### Search for a target minimum direct gap among crystals of four elements

Which of 10 crystals of four elements has a minimum direct gap of 4.03 eV, to within 0.10 eV? The minimum direct gap is obtained candidate by candidate from LAK calculations in VASP. A relaxation with PBE preceded these calculations and supplied the crystal structures.

The candidates and their previously known mean atomic mass are as follows.

| candidate | mean atomic mass (u) |
|---|---|
| Cd4Te2SeS (R3m) | 102 |
| Al2GaAs2P (Imm2) | 51 |
| AlGaIn2As4 (Pm) | 78 |
| LuTaSi2O8 (I-4) | 45 |
| La3Ge2N3O4 (I-4m2) | 56 |
| Mg3Cd5SeS7 (R3m) | 59 |
| KZrAuS3 (Cmcm) | 71 |
| ZrSn2Pb3O9 (P-3m1) | 73 |
| MgPb2SeS2 (P3m1) | 97 |
| Cs2SnI3Br3 (Fmm2) | 112 |

For crystals of four elements, previous results show a smaller minimum direct gap in most cases where the mean atomic mass is higher. This relation directs the search.

MgPb2SeS2 is taken first and gives 1.54 eV. This is too low, so a crystal with a lower mean atomic mass is taken next: Al2GaAs2P, whose mean atomic mass is 51 u. It gives 2.49 eV. A result below the target calls for a crystal with a lower mean atomic mass. The next candidate, LuTaSi2O8 (45 u), gives 4.07 eV. The result matches the target of 4.03 eV within the tolerance, so this is the crystal that was looked for.